## Adjusting the strain along [0001] under uniaxial stress to reach a wanted transverse strain in Hf2WMo3N6 (P3m1)

Problem: at which strain along [0001] under uniaxial stress does the transverse strain of Hf2WMo3N6 (P3m1) reach 0.558 %, within 0.050 %? We answer this with calculations using r2SCAN in VASP. Only the settings -1.6, -0.8, +0.8 and +1.6 % are available for the calculations.

At +1.6 %, the calculation gives -0.444 %.

We have a value that is too low. It is known that a crystal that is stretched in one direction usually shrinks across it. That points the search toward -0.8 %. With -0.8 % we obtain 0.267 %.

A straight line through the last two runs reaches the target at about -1.78 %. The nearest available setting is -1.6 %. It gives 0.540 %.

The result agrees with the target 0.558 % within the tolerance. We stop after three runs.